## Choosing the strain along [001] under uniaxial stress that gives YAlGaN3 (Cm) a target minimum direct gap

The strain along [001] under uniaxial stress is varied until the minimum direct gap of YAlGaN3 (Cm) lies within 0.020 eV of 3.751 eV. The minimum direct gap is obtained with HSE06@PBE in GPAW. The geometries used here come from an earlier relaxation with PBE. Only the settings -1.5, -0.75, 0, +0.75 and +1.5 % are available for calculation.

The search starts at 0 %, which gives 3.836 eV.

The value lies too high. To find which way to go, the next run is at -0.75 %, and it gives 3.745 eV.

This result matches the target of 3.751 eV within the tolerance. The search ends here, after two runs.